Runs with vdW-DF-cx in SIESTA are used to locate the pressure at which the density of Sr3CrN3 (P6_3/m) equals 4.98 g/cm³, within 0.03 g/cm³. The calculations can be done at 0, 2.5, 5 and 10 GPa and at no other settings.

Starting at 5 GPa, the result is 4.75 g/cm³. Value too low at this point. Because pressure raises the density, the correction points toward 10 GPa. Run at 10 GPa: 4.99 g/cm³. The target was 4.98 g/cm³, and this result is within tolerance. Done. By interpolation between the runs, the exact value 4.98 g/cm³ corresponds to about 9.79 GPa.